At what biaxial strain in the (001) plane does the strain normal to the plane of ZnCd2SnO4 (Pm) come to -2.948 %, to within 0.300 %? I looked for it with PBE+D3(BJ), run in VASP. The runs are limited to -2.4, -1.2, +1.2 and +2.4 %.

Starting at -2.4 %, I got 3.266 %. Right now the value is too high. Since a crystal that is stretched in a plane usually gets thinner across it, I moved to +1.2 %. The value there is -1.541 %. The linear estimate from the last two runs is about +2.3 %. I used +2.4 %, the closest setting, and got -3.109 %. That result meets the target within the tolerance. No further runs are needed.